We wish to determine the pressure that brings the change in volume per atom of RuO4 (C2/c) to -16.44 %, to within 0.50 %. The calculations are made in SIESTA with vdW-DF-C09. The available settings are limited to 2, 4, 6 and 8 GPa, and the answer must be sought among these.

At 8 GPa, the calculated value is -17.72 %. With the first run at an end of the range and its result too low, the remaining candidates lie on one side. 4 GPa is run next and gives -11.81 %. Since the results at 4 GPa and 8 GPa enclose the target, the next run is at 6 GPa, between the two. The result is -15.09 %. This search finds no suitable setting. The target of -16.44 % lies between the results of the neighbouring settings 6 GPa and 8 GPa, and both are outside the tolerance. The result of 8 GPa, -17.72 %, is the closer one. If we draw a straight line between the two results, it reaches the target at about 7.0 GPa.